The aim is to find the biaxial strain in the (0001) plane at which the band gap of HfTiMn2O6 (R3) comes to 0.70 eV, within 0.01 eV, using PBEsol calculations in CP2K. Structures used here come from an earlier relaxation with LDA. Calculations can be carried out only at the following settings: -1, -0.5, 0, +0.5 and +1 %.

A first run at 0 % yields 0.82 eV. The result lies above the target, but one run cannot tell which way to move. At -0.5 %, the second run gives 0.77 eV.

A straight line through the last two runs reaches the target at about -1.20 %. The nearest available setting is -1 %, which gives 0.71 eV. That result lies within the tolerance, so the search stops here after three runs.